Searching crystals that contain calcium for a given band gap

The search covers 12 crystals that contain calcium and seeks a band gap of 4.8 eV, within 0.1 eV. Each step is one PBE calculation in CP2K. Each candidate's mean atomic mass, known in advance, is given below.

```
candidate	mean atomic mass (u)
Ca3ReH7 (P6_3/mmc)	28.5
CaTiSeO2 (P4/mmm)	39.8
CaLi4B2O6 (Pnnm)	14.3
CaAl2Ge2 (P-3m1)	47.9
Ba3CaH8 (Pm-3m)	38.3
Ca2MnHgO4 (P4/mmm)	50.0
Ba2CaWS6 (I4/m)	69.1
CaCuF3 (P2/m)	32.1
CaLi3MnN3 (R-3)	19.7
Ca6SnPbO2 (Fm-3m)	59.8
Ca2TiGeO6 (P4/mmm)	29.7
CaMg2CdS4 (Cm)	41.2
```

Earlier results for crystals that contain calcium show that those with a higher mean atomic mass mostly have a smaller band gap. This guides the choice.

First candidate: Ca3ReH7, with 1.4 eV. Since the value is too low, the next candidate has a lower mean atomic mass: CaLi4B2O6, with 14.3 u. Result: 4.8 eV. This crystal meets the target 4.8 eV, and the search ends.